The question here is which of 16 crystals that contain carbon has a density of 4.60 g/cm³, within 0.40 g/cm³. We calculate the density for one candidate at a time with r2SCAN in VASP 6.6.1.

We already have the mean atomic mass for each candidate, so we list it here:

| candidate | structure | mean atomic mass (u) |
|---|---|---|
| Ta3Nb2WC6 | P-62m | 82 |
| HfSiC2 | Pmm2 | 58 |
| Si3Ge2CN8 | Pm | 25 |
| Zr8Al4CN3 | P-3m1 | 56 |
| Na2CO3 | C2/m | 18 |
| TaCr2CN2 | Amm2 | 54 |
| Hf3TiAl2C2 | P-3m1 | 83 |
| Hf5C4N | R-3m | 95 |
| Ta4VC5 | C2/m | 83 |
| CsCdCO3F | P-6m2 | 46 |
| Ti2TaNbC4 | R3m | 52 |
| Si3GeSnC3 | Pm | 39 |
| GePbC2 | P3m1 | 76 |
| SiSn2C | P-4m2 | 69 |
| TiTaC2 | P-6m2 | 63 |
| Na2PC2N | Pmm2 | 19 |

To choose among the candidates, we lean on earlier results for crystals that contain carbon. In those, a higher mean atomic mass mostly came with a higher density.

1. First up is SiSn2C, with a density of 5.40 g/cm³.
2. Too high, so the next candidate should have a lower mean atomic mass. We take HfSiC2 (58 u) and get 7.71 g/cm³.
3. The result for HfSiC2 went the wrong way, so the mean atomic mass alone does not decide it. We continue with the search. To bring the value down, we choose a crystal with a lower mean atomic mass, namely Si3GeSnC3 (39 u). The result is 4.61 g/cm³.

So this crystal matches within the tolerance, and the search stops here.